The task is to find, among 12 crystals that contain selenium, a crystal with a formation energy of -0.28 eV/atom, within 0.03 eV/atom. Candidates are calculated one after another with rVV10 in the unnamed code. The following table gives the known mean atomic mass of every candidate.

| candidate | structure | mean atomic mass (u) |
|---|---|---|
| CdPbSe2 | P-6m2 | 119.39 |
| NbMo3Se8 | Pmm2 | 84.38 |
| IrRuSe4 | P2/m | 101.53 |
| SbAs5Te7Se2 | P3m1 | 103.17 |
| CdSnTeSe | Pm | 109.42 |
| MoTeSe | P-6m2 | 100.84 |
| ZrTeSe | P-3m1 | 99.27 |
| Mo2Te2SeS | Cm | 93.02 |
| Ge2Pb2TeSe2S | Pm | 109.66 |
| YGaGe2Se5 | P3m1 | 77.64 |
| Hg2SeS | Amm2 | 128.05 |
| InBiTe2Se | R3m | 131.59 |

For crystals that contain selenium, earlier results indicate that a higher mean atomic mass mostly goes with a higher formation energy, and the choice of candidates is guided by this.

1. The search opens with Hg2SeS. Its formation energy is 0.03 eV/atom.
2. This is too high, so a crystal with a lower mean atomic mass is chosen next: Ge2Pb2TeSe2S, with a mean atomic mass of 109.66 u. It gives -0.33 eV/atom.
3. This is too low, so a crystal with a higher mean atomic mass is chosen next: CdPbSe2, with a mean atomic mass of 119.39 u. It gives -0.30 eV/atom.

The result falls within the tolerance, and the search among the crystals stops here after three runs.